We searched 12 single layers for a band gap of 1.01 eV (within 0.08 eV). The band gap of each candidate was computed in turn with r2SCAN+SOC in the unnamed code.

The following table collects the mean nearest-neighbour distance for each candidate, as obtained in earlier calculations.

```
candidate  mean nearest-neighbour distance (Å)
MoO2                                    2.0258
Sn2PNCl2                                2.2284
PtS2                                    2.3897
ZrSnTe4                                 2.9234
MgSiTe3                                 2.7729
MoTeO6                                  1.8115
TaSeS                                   2.5131
Au2SO4                                  1.6447
NbSeS                                   2.5201
ZrS2                                    2.5699
WSn3SeS7                                2.4859
WMoO6                                   1.7668
```

For single layers, earlier results indicate that the band gap is mostly smaller where the mean nearest-neighbour distance is larger. We rely on this when choosing candidates.

We begin with MgSiTe3, whose band gap comes out at 0.00 eV.

To bring the result up, we pick a crystal with a smaller mean nearest-neighbour distance, namely Sn2PNCl2 (2.2284 Å), and obtain 0.96 eV.

This is close enough to 1.01 eV to satisfy the tolerance, and we take this crystal as the result.